Tuning the volume per atom of TaNbCo4 (R-3m) by biaxial strain in the (0001) plane

For TaNbCo4 (R-3m), we seek the biaxial strain in the (0001) plane at which the volume per atom equals 12.85 Å³ within 0.04 Å³, using MACE-MPA-0 calculations in MACE 0.3.16. For reference, the available settings are 0, +1.5, +3 and +4.5 %, and no others.

At 0 %, the first calculation yields 12.77 Å³. A value that is too low calls for a change of setting, and stretching a crystal usually gives it more volume. The next choice is +3 %, with a result of 13.15 Å³.

With the target bracketed by 0 % and +3 %, the next setting is +1.5 %. It yields 12.95 Å³. No setting meets the target of 12.85 Å³. The neighbouring settings 0 % and +1.5 % give results on either side of it, and both fall outside the tolerance. Of these, 0 % comes closest at 12.77 Å³. Interpolating linearly, the target would be reached at about +0.7 %.